Task: among 10 crystals with the bcc structure, find one with an elastic constant C12 of 170.16 GPa, within 7.00 GPa. I compute one candidate at a time, using optB86b-vdW in VASP. From previous calculations, the candidates have the following mean nearest-neighbour distances:

\begin{tabular}{lr}
\hline
candidate & mean nearest-neighbour distance (Å) \\
\hline
Na & 3.619 \\
Ti & 2.791 \\
In & 3.265 \\
Mn & 2.398 \\
Mo & 2.724 \\
Au & 2.833 \\
Nb & 2.861 \\
Ta & 2.856 \\
Ag & 2.819 \\
W & 2.739 \\
\hline
\end{tabular}

I rely on a trend seen in earlier results for crystals with the bcc structure: a larger mean nearest-neighbour distance usually means a lower elastic constant C12. I begin with Ag and get an elastic constant C12 of 107.80 GPa. Too low a result was obtained, and the next candidate, Mn, was picked for its smaller mean nearest-neighbour distance of 2.398 Å. Its result is 281.73 GPa. A straight line through the last two results puts the target at a mean nearest-neighbour distance of about 2.668 Å. Of those left, Mo comes nearest, at 2.724 Å. It gives 169.63 GPa. That matches 170.16 GPa, so the search ends here.